Crystal selection by mean nearest-neighbour distance among crystals of space group C2/m that contain nitrogen

Objective: identify which of 9 crystals of space group C2/m that contain nitrogen has a mean nearest-neighbour distance of 2.3198 Å, within 0.0070 Å. The mean nearest-neighbour distance is calculated for one candidate at a time with PBEsol in VASP 6.6.1.

The mean atomic mass of each candidate is already known and is listed below.

```
candidate    mean atomic mass (u)
Hf5NbN6                     89.12
La5PN4                      78.16
As4N3F3                     39.87
Zr3Ti2N5                    43.94
Bi4N3F3                     93.49
Sc7AlN8                     28.36
YIn3N4                      61.17
Sc2AlGaInN5                 37.15
Sb4N3F3                     58.61
```

Among crystals of space group C2/m that contain nitrogen, a higher mean atomic mass has mostly gone with a larger mean nearest-neighbour distance in earlier results. The next candidate is chosen on this basis.

The search begins with Hf5NbN6, which gives 2.2162 Å.

The value is too low. Bi4N3F3, with its higher mean atomic mass of 93.49 u, is calculated next and yields 2.3218 Å.

The result agrees with the target of 2.3198 Å within the tolerance. This crystal is therefore the one sought, found after two runs.